The aim is to identify the pressure for which H2C5S2BrN2 (P2_1/c) exhibits a volume per atom of 14.03 Å³ within 0.10 Å³. The calculations employ rVV10 as implemented in the unnamed plane-wave code. In the present work, only the settings 0, 1, 2, 3 and 4 GPa were accessible to calculation.

A first calculation is made at 0 GPa, giving 14.94 Å³. The value obtained so far is too high. Since pressure lowers the volume per atom, the next run used 1 GPa, which gave 14.08 Å³. The value thus meets the target of 14.03 Å³ within the stated tolerance, and the search ends here after two runs.